**Locating the biaxial strain in the (0001) plane at which MgZnO2 (P3m1) attains a given mean nearest-neighbour distance**

The aim here is to find the biaxial strain in the (0001) plane for which MgZnO2 (P3m1) has a mean nearest-neighbour distance of 1.9839 Å, within 0.0005 Å, using PBEsol calculations in VASP. Runs are limited to 0, +0.5, +1 and +1.5 %, and no intermediate settings are available.

We begin at 0 %, which gives 1.9732 Å. Physically, stretching a crystal usually moves its atoms apart. As the value so far is too low, the next run was made with +1 %, which yields 1.9806 Å. Drawing a straight line through the two most recent points gives about +1.45 % for the target. The closest setting we can use is +1.5 %, and it yields 1.9841 Å. This agrees with the target of 1.9839 Å within the tolerance, and the search ends after three runs.